We seek, among 15 crystals that contain oxygen, a crystal whose density is 4.43 g/cm³ to within 0.10 g/cm³. Each candidate is calculated in turn using rigid-ion Morse in LAMMPS. For all candidates, the mean atomic mass is available beforehand:

| candidate | structure | mean atomic mass (u) |
|---|---|---|
| Ba2TiSnO6 | P4/mmm | 54 |
| Si2GeSnO8 | Pm | 31 |
| MgZnGeO4 | I2_12_12_1 | 32 |
| MgZn3O4 | R3m | 36 |
| Sr2ZrO4 | I4/mmm | 47 |
| NiO | R-3m | 37 |
| MgCoGeO4 | Imma | 31 |
| Mg7ZnO8 | P2/m | 23 |
| Ba2GeO4 | I4/mmm | 59 |
| Mg2SiSnO6 | Cc | 29 |
| MgZn3O4 | Pm | 36 |
| BaSrTi2O6 | R-3m | 42 |
| Ca4ZnO5 | I4/mmm | 31 |
| MgZn3O4 | R-3m | 36 |
| SrSnO3 | R-3 | 51 |

The choice is guided by a trend seen in earlier results for crystals that contain oxygen: a higher mean atomic mass mostly comes with a higher density.

For MgZn3O4 (R3m), the first candidate, the calculation gives 5.02 g/cm³.

This result is too high. A crystal with a lower mean atomic mass is tried next. That is Si2GeSnO8, with a mean atomic mass of 31 u. It gives 5.49 g/cm³.

This departs from the rule of thumb, since the result for Si2GeSnO8 moved away from the target. The mean atomic mass is not all that counts. The search continues. As the result exceeds the target, the search turns to a crystal with a lower mean atomic mass, namely Mg7ZnO8 (23 u), and obtains 3.98 g/cm³.

Linear estimate from the last two points: a mean atomic mass of about 25 u. The closest remaining candidate is Mg2SiSnO6, at 29 u, which gives 4.40 g/cm³.

The condition is satisfied, and the search is complete after four runs.